## Tuning the mean nearest-neighbour distance of CsSnI3 (cubic perovskite) by strain along [001] under uniaxial stress

To find the strain along [001] under uniaxial stress at which the mean nearest-neighbour distance of CsSnI3 (cubic perovskite) comes to 3.342 Å within 0.001 Å, we ran PBEsol calculations in GPAW 26.7.0. Runs were only possible at -2, -1, 0, +1 and +2 %.

A first run was made at 0 % and gave 3.334 Å. Because stretching a crystal usually moves its atoms apart and the last result was too low, the next setting followed directly: +1 %. Its run gave 3.338 Å.

From a linear estimate through the last two runs, the target lay at about +2.0 %. We ran the nearest available setting, +2 %, and got 3.341 Å. The value was within the tolerance, so we stopped after three runs.